The target is a density of 6.50 g/cm³ ± 0.01 g/cm³ for ScGa3N4 (Pm-3m). The biaxial strain in the (110) plane is varied, and each setting is evaluated with GFN1-xTB in tblite. The runs are restricted to the settings 0, +0.5, +1 and +1.5 %.

An initial calculation at +0.5 % resulted in 6.57 g/cm³. Because stretching a crystal usually lowers its density, a result that is too high indicates on which side the next setting lies. +1 % was therefore run, giving 6.52 g/cm³. The last step went in the right direction but not far enough, so the next run was made further on, at +1.5 %. It gave 6.46 g/cm³. It was found that 6.50 g/cm³ falls between the results for +1 % and +1.5 %, which are neighbouring settings, while neither result is within the tolerance. The search was therefore ended without a match. +1 % is the closest, at 6.52 g/cm³. A linear estimate places the target at about +1.17 %.